## Screening crystals that contain niobium for a prescribed formation energy

A crystal with a formation energy of -0.6383 eV/atom, within 0.0300 eV/atom, is sought among 12 crystals that contain niobium. One candidate at a time is calculated with mBEEF in VASP.

Below, each candidate is listed with its known mean atomic mass.

| candidate | structure | mean atomic mass (u) |
|---|---|---|
| NbAu3 | P4/mmm | 170.95 |
| NbMo | Cmmm | 94.43 |
| NbAl2W5 | P-4m2 | 133.26 |
| TaNbWC3 | P3m1 | 82.29 |
| LiNbO3 | R3c | 29.57 |
| TiNbMo2 | F-43m | 83.17 |
| TiNbAlC | P-3m1 | 44.94 |
| TiNbWC3 | P3m1 | 60.11 |
| Nb6AlIn | Pm-3 | 87.40 |
| Nb6AlSn | Pm-3 | 87.89 |
| ZrNbWC3 | P3m1 | 67.33 |
| TaNb | Cmmm | 136.93 |

The choice of candidates is guided by earlier results for crystals that contain niobium. In these, the formation energy is mostly higher when the mean atomic mass is higher.

1. Starting with NbAl2W5, the result is -0.1398 eV/atom.
2. The result is above the target. A lower mean atomic mass is chosen next: Nb6AlSn, with 87.89 u, which gives -0.2259 eV/atom.
3. Since the value is too high, ZrNbWC3 is taken next for its lower mean atomic mass of 67.33 u. The result is -0.4394 eV/atom.
4. Drawing a straight line through the last two results gives a mean atomic mass near 48.18 u. TiNbAlC, with a mean atomic mass of 44.94 u, is the nearest candidate left and yields -0.6896 eV/atom.
5. A straight line through the last two results puts the target at a mean atomic mass of about 49.53 u. Of the remaining candidates, TiNbWC3 comes nearest, with 60.11 u. It gives -0.4462 eV/atom.

By the search rule and the results so far, the wanted crystal should have a mean atomic mass from 44.94 u to 60.11 u. Among the untried candidates, none has a mean atomic mass in this range. The search therefore ends here. The closest result is -0.6896 eV/atom, obtained for TiNbAlC.